Goal: find the thickness of a film with (11-20) faces at which GaAlAs2 (R3m) has a band gap of 1.150 eV, give or take 0.004 eV. Method: BLYP in SIESTA 5.4.2. The crystal structures were relaxed with PBEsol beforehand. For this check, the available settings are 4, 8, 12 and 16 Å, so the answer has to come from one of those.

First run at 8 Å: 1.242 eV.

The value is above the target, but one run says nothing about the slope. A second run at 12 Å gives 1.149 eV.

That is within the tolerance, so the search stops here.